# Adjustment of the pressure of Hf (Pm-3m) by variation of volume per atom

At which volume per atom does Hf (Pm-3m) attain a pressure of −2.6 GPa, within 0.7 GPa? The question was addressed by a series of BLYP calculations in the unnamed plane-wave code. Of all conceivable settings, runs are possible only at 23.751, 24.784, 26.849, 27.882 and 28.914 Å³.

Starting at 23.751 Å³ gave 6.8 GPa. As the result is too high and a smaller volume means a higher pressure, the search was moved accordingly. With 24.784 Å³, 3.1 GPa was obtained. Joining the last two results by a straight line puts the target at roughly 26.4 Å³. At 26.849 Å³, the nearest available setting, the result was −2.4 GPa. This lies within the tolerance, and the search was completed.